For In2Ge2O7 (C2/m), we look for the strain along [010] under uniaxial stress that gives a minimum direct gap of 2.21 eV, to within 0.01 eV. Each run is a TPSS calculation in VASP 6.6.1. The crystal structures used here had been relaxed beforehand with PBEsol. The choice is restricted to -2, -1, 0, +1 and +2 %, since these are the only settings at which a run can be made.

Our first calculation is made at 0 %. It gives 2.24 eV. Too high, then. One point says nothing about direction, so we add a run at +2 % and obtain 2.18 eV. Drawing a straight line through the last two results, we expect the target at roughly +1.0 %. We run at +1 %, the closest available setting, and obtain 2.21 eV. This meets the tolerance, and no further runs are needed.